Calculations with TASK, run in GPAW, can tell us at which pressure the minimum direct gap of Na3PS4 (P-42_1c) comes to 2.981 eV, within a tolerance of 0.010 eV. These calculations start from structures that had already been relaxed, using LDA rather than the method applied here. It helps to keep in mind that the calculations cover just 0, 1.5, 3 and 6 GPa, and nothing beyond these settings.

Starting at 0 GPa, the calculation returns 3.272 eV.

The first run already used a setting at one end of the available range, and its result came out too high. That leaves only settings on one side to try, so the next run uses 3 GPa. It gives 3.102 eV.

The last two points, joined by a straight line, suggest about 5.1 GPa. So the next run is at 6 GPa, the nearest setting, with a result of 2.977 eV.

The target of 2.981 eV has now been reached closely enough, and the search finishes after three runs.

For reference, all the runs mentioned so far are collected here in the order they were made.

```
pressure (GPa)  minimum direct gap (eV)
0                                 3.272
3                                 3.102
6                                 2.977
```